Effect of biaxial strain in the (110) plane on the mean nearest-neighbour distance of Na2CoNiAs2 (P-4m2)

The biaxial strain in the (110) plane at which Na2CoNiAs2 (P-4m2) attains a mean nearest-neighbour distance of 2.5717 Å, within 0.0010 Å, is sought through calculations with PET-OMat-S in UPET 0.3.1. The runs are restricted to -2.25, -1.5, -0.75 and 0 %.

Initially, at 0 %, the value is 2.5903 Å.

With the current value too high, the search moves to -0.75 %, because stretching a crystal usually moves its atoms apart. This setting gives 2.5813 Å.

A straight line through the last two runs reaches the target at about -1.55 %, and the nearest available setting, -1.5 %, gives 2.5724 Å.

As this lies within the tolerance, no further runs are needed. The search took three runs.